Which of 11 crystals of three elements has a minimum direct gap of 1.789 eV, within 0.100 eV? We calculate the minimum direct gap one candidate at a time with revPBE in SIESTA 5.4.2. Earlier calculations give the mean nearest-neighbour distance of each candidate, listed below.

```
candidate	mean nearest-neighbour distance (Å)
KNbO3 (R3m)	2.08
MgSiN2 (I-42d)	1.86
Al2AsP (P3m1)	2.43
NaMgAs (P4/nmm)	2.84
ZrGeN2 (R-3m)	2.32
ScInN2 (P-4m2)	2.15
ScAlN2 (R-3m)	2.14
TiPtSi (half-Heusler)	2.57
Al3As2P (P3m1)	2.45
Zn2SeS (Pmn2_1)	2.43
ZrHfO4 (I4_1/a)	2.08
```

Earlier results give us a hint for crystals of three elements. Those whose mean nearest-neighbour distance is larger mostly have a minimum direct gap that is smaller, so we pick candidates with that in mind.

For ZrHfO4, the first candidate, we obtain 4.290 eV. That is too high, so the next candidate should have a larger mean nearest-neighbour distance: NaMgAs, with 2.84 Å. It gives 0.913 eV. A straight line through the last two results puts the target at a mean nearest-neighbour distance of about 2.64 Å. Of the crystals left, TiPtSi comes nearest, at 2.57 Å, and gives 1.757 eV. That meets the target of 1.789 eV, and this crystal is the one we were after.